To find out at which pressure the mean nearest-neighbour distance of CuSbSeO (R3m) equals 2.2162 Å to within 0.0020 Å, a series of PBEsol calculations was run in VASP 6.6.1. Only the settings 0, 2, 4 and 8 GPa were available for the runs.

The search begins at 0 GPa, where the result is 2.2533 Å. It is known that pressure usually brings the atoms closer together. As the current value was too high, this pointed towards 4 GPa, and that run returned 2.2321 Å.

Drawing a straight line through the last two results, the target would be reached at about 7.0 GPa. The closest setting available is 8 GPa, and it gives 2.2175 Å. This value is sufficiently close to the target, and so no further runs were needed.

To give a complete picture, the runs are set out below in the same order in which they were made.

| pressure (GPa) | mean nearest-neighbour distance (Å) |
|---|---|
| 0 | 2.2533 |
| 4 | 2.2321 |
| 8 | 2.2175 |